Finding the biaxial strain in the (001) plane that gives Rb2PdCl4 (P4/mmm) a wanted mean nearest-neighbour distance

At which biaxial strain in the (001) plane does the mean nearest-neighbour distance of Rb2PdCl4 (P4/mmm) reach 2.623 Å, within 0.001 Å? This is answered with PET-MAD-S 1.6 calculations in UPET 0.3.1. The available settings are 0, +0.8, +1.6 and +2.4 %. Runs at other values are not possible.

At 0 % the result is 2.620 Å. So far the result is too low. From physics we know that stretching a crystal usually moves its atoms apart. Following that, the next run is at +0.8 %, which gives 2.623 Å. Since this lies within the tolerance, the setting is accepted and the search ends.